From a pool of 9 crystals that contain iridium, one candidate at a time is calculated with revTPSS in VASP 6.6.1, with the goal of finding a maximum atomic spin moment of 0.6 μB to within 0.1 μB. Structural relaxation was carried out beforehand at the PBEsol level. Earlier calculations provide the density of states near the Fermi level for every candidate, as summarised in the following table.

```
candidate     structure  DOS within 0.2 eV of the Fermi level (states/eV per atom)
Al5CoNi2CuIr         Pm                                                        0.3
MnInNiIr          F-43m                                                        0.6
AlCoIr2            P3m1                                                        1.1
Al5CoCuPt2Ir         Pm                                                        0.3
NiAgIr6           P-6m2                                                        1.5
Al5CoCuIrRu2         Pm                                                        0.3
Co3Ir             P-6m2                                                        1.1
Co2RhIr            R-3m                                                        1.4
Ag2PtIr          P4/mmm                                                        1.0
```

Among crystals that contain iridium, previous calculations show that a higher density of states near the Fermi level generally accompanies a larger maximum atomic spin moment. The selection is informed by this correlation. For the first candidate, NiAgIr6, the calculated maximum atomic spin moment is 0.8 μB. The result is above the target, so Co2RhIr, with a lower density of states near the Fermi level of 1.4 states/eV per atom, is calculated next and gives 1.7 μB. For Co2RhIr, the value departed from the target rather than approaching it, which shows that the density of states near the Fermi level is not the sole factor. Further candidates are considered. Since the result lies above the target, the next candidate should have a lower density of states near the Fermi level. The choice is Ag2PtIr (1.0 states/eV per atom), giving 0.6 μB. This crystal therefore meets the criterion of 0.6 μB, and the search concludes after three runs.